### The volume per atom of CdHgTeS (P4/mmm) as a function of the pressure

The question is at which pressure the volume per atom of CdHgTeS (P4/mmm) reaches 24.1 Å³, within 0.1 Å³. Calculations with r2SCAN in the unnamed plane-wave code provide the answer. Only the settings 0, 1.5, 3 and 4.5 GPa can be examined, as the runs are restricted to these values.

The value obtained at 0 GPa, the starting point, is 24.6 Å³.

It is known that pressure lowers the volume per atom. As the result so far was too high, the search continued with 3 GPa, yielding 23.6 Å³.

From the last two runs, a linear estimate puts the target at roughly 1.5 GPa. The closest setting that can be used is 1.5 GPa, where the value is 24.1 Å³.

This is close enough to the target of 24.1 Å³, and the search ended after three runs.